Here we search for the pressure that gives K2ZrZnO4 (F-43m) a volume per atom of 20.747 Å³, to within 0.090 Å³. The calculations are done with PBE, using VASP. Before we look for an answer, keep in mind that calculations can only be run at a fixed set of settings, namely 0, 1.5, 3 and 6 GPa.

Our first calculation is at 1.5 GPa, and the result is 22.003 Å³. At this point the result is too high. Here a basic fact helps us: pressure lowers the volume per atom. Following it, we choose 6 GPa for the next run and obtain 20.741 Å³. We have reached 20.747 Å³ within the tolerance, and the search ends here.